**Finding the thickness of a hydrogen-capped film with (11-20) faces that gives Si3Ge (P3m1) the wanted band gap**

What we want is the thickness of a hydrogen-capped film with (11-20) faces at which Si3Ge (P3m1) has a band gap of 1.5 eV, give or take 0.1 eV. To find it, we run LDA calculations in GPAW. Our options for the calculation are 3.8, 5.8, 7.7 and 9.6 Å. Any answer has to be one of these.

The first run, at 5.8 Å, gives 2.0 eV. Higher than we want. A single run can't show the direction, so we take 7.7 Å next and get 1.5 eV. So we are within the tolerance of the target and can stop here.